Out of 9 crystals that contain lead, I wanted one whose degree of spin polarisation near the Fermi level came to 66.88 % within 3.00 %. I ran TPSS calculations in VASP 6.6.1, one candidate after another. The geometries came from an earlier relaxation with PBE.

I already had the mean atomic mass for all candidates:

```
candidate	structure	mean atomic mass (u)
BaRu2PbO6	Imm2	64.27
TiCrPb2O6	P4/mmm	61.03
TiMnPb2O6	P4/mmm	61.32
Mn2CdFe4Pb	R-3m	81.61
TiNbPb2O6	P4/mmm	65.12
NbRuPb2O6	P4/mmm	70.44
TiRuPb2O6	P4/mmm	65.93
Cr3Fe3Pb2	P-6m2	92.24
TiVPb2O6	P4/mmm	60.92
```

Earlier results for crystals that contain lead showed that those with a higher mean atomic mass mostly had a lower degree of spin polarisation near the Fermi level, so I used that to guide the choice.

1. First I calculated TiCrPb2O6. Its degree of spin polarisation near the Fermi level was 99.99 %.
2. Too high, so I moved to a higher mean atomic mass and tried NbRuPb2O6, whose mean atomic mass is 70.44 u. The result was 67.29 %.

That was within the tolerance of the target, so this crystal was the one I was looking for.